### Work function of NiO (single layer) as a function of biaxial strain in its plane

Sought: the biaxial strain in its plane that gives NiO (single layer) a work function of 5.444 eV, within 0.006 eV. All runs were made with LDA in PySCF. The geometries were taken from an earlier relaxation with PBEsol. No settings other than -1.5, -0.75, 0, +0.75 and +1.5 % were considered in the calculations.

The first run, at 0 %, gives 5.386 eV. The value is too low. Since one run does not show which way to go, a second run is made at +1.5 %. It gives 5.447 eV. This value lies within the tolerance, so the search was concluded after two runs. Interpolation between the runs places the exact value of 5.444 eV at about +1.426 %.